For WSi2 (I4/mmm), we search for the pressure that gives a basal-plane phonon-limited resistivity at 300 K of 10.5 μΩ cm within 0.1 μΩ cm. The runs use r2SCAN in the unnamed code. Calculations are available only at 0, 2, 4 and 6 GPa.

We start at 0 GPa. This gives 11.5 μΩ cm. The search began at an end of the available settings. That result exceeds the target. The next candidate is 2 GPa, on the only side left. It yields 11.1 μΩ cm.

The change was in the right direction but too small. We go further, to 6 GPa, and obtain 10.5 μΩ cm. This is within the tolerance of the target, so the search stops.

The table below lists all runs in the order in which they were made.

| pressure (GPa) | basal-plane phonon-limited resistivity at 300 K (μΩ cm) |
|---|---|
| 0 | 11.5 |
| 2 | 11.1 |
| 6 | 10.5 |